For 10 crystals that contain germanium, the task is to find one whose mean nearest-neighbour distance equals 2.3766 Å within 0.0200 Å, by calculating the mean nearest-neighbour distance of single candidates in SevenNet 0.13.0 with SevenNet-0.

The table below lists the candidates together with their mean atomic mass, which is available beforehand.

```
candidate            mean atomic mass (u)
SiGe9 (R3m)                          68.2
HfSiGePbO8 (Imm2)                    51.2
ZnCdGeO4 (Imma)                      44.9
Co4GeAs (P-6m2)                      63.9
SiGe3O8 (R-3)                        31.2
PtIrSiGe (Pm)                       122.0
GeSnO4 (Pmn2_1)                      42.6
Si4GeSnO12 (C222)                    27.5
Ge2SnN4 (Cc)                         45.7
Hf3Co3Si2Ge (P-62m)                  93.5
```

The choice of candidates is guided by earlier results for crystals that contain germanium, in which a higher mean atomic mass mostly goes with a larger mean nearest-neighbour distance.

The search begins with Ge2SnN4, giving 1.8875 Å.

As the last result is too low, Hf3Co3Si2Ge, with a higher mean atomic mass (93.5 u), was calculated next and gave 2.5138 Å.

Since the value was above the target, SiGe9 was tried next, with a lower mean atomic mass of 68.2 u. The result was 2.4644 Å.

To bring the value down, the search moved to a lower mean atomic mass: Co4GeAs, with 63.9 u, gave 2.3795 Å.

This is within the tolerance of the target, so this crystal is the one sought, and the search was ended after four runs.